We determine the biaxial strain in the (010) plane for which the strain normal to the plane of Mg3AsP (Pmm2) equals −1.6 % within 0.2 %, and we do so by running SevenNet-l3i5 calculations in SevenNet. Only the settings -3, -1.5, +1.5 and +3 % are open to us for calculations.

We begin with a run at +1.5 %, which gives −0.9 %. So far the result is too high. We know that a crystal that is stretched in a plane usually gets thinner across it. This points to +3 %, which yields −1.7 %. The search stops here, with two runs in total, because this value matches −1.6 % closely enough.